# Finding the biaxial strain in the (111) plane that gives BaCaTi2O6 (Fm-3m) the wanted volume per atom

We want to find the biaxial strain in the (111) plane at which BaCaTi2O6 (Fm-3m) has a volume per atom of 12.41 Å³, give or take 0.03 Å³. To find it, we run r2SCAN in VASP. The set of possible runs is limited to -1.5, -0.75, 0, +0.75 and +1.5 %.

Our first setting is 0 %, and it gives 12.17 Å³. The value so far is too low. We know that stretching a crystal usually gives it more volume, so the next setting should lie on the side that corrects this. That points to +0.75 %, which gives 12.29 Å³.

A straight line through the last two results hits the target at roughly +1.50 %. The nearest setting to that is +1.5 %, which gives 12.42 Å³. So the result falls within the tolerance, and the search is finished after three runs.